At which strain along [100] under uniaxial stress does the volume per atom of Si3Ge2SnC2 (Cm) reach 17.059 Å³, give or take 0.020 Å³? Calculations with PET-OMat-S in UPET can answer that. The possible settings are -2, -1, 0, +1 and +2 %. Runs at other values are not an option.

To begin with, a run at 0 % gives 16.961 Å³.

Physics gives a clear hint here, since stretching a crystal usually gives it more volume. As the value so far is too low, the next step is +2 %, which yields 17.172 Å³.

The last two runs, joined by a straight line, reach the target at roughly +0.9 %. So the next run is at +1 %, the nearest setting available, giving 17.065 Å³.

With this result inside the tolerance, the search is complete after three runs.

The table below lists every run described above, in the order in which they were made.

| strain (%) | volume per atom (Å³) |
|---|---|
| 0 | 16.961 |
| 2 | 17.172 |
| 1 | 17.065 |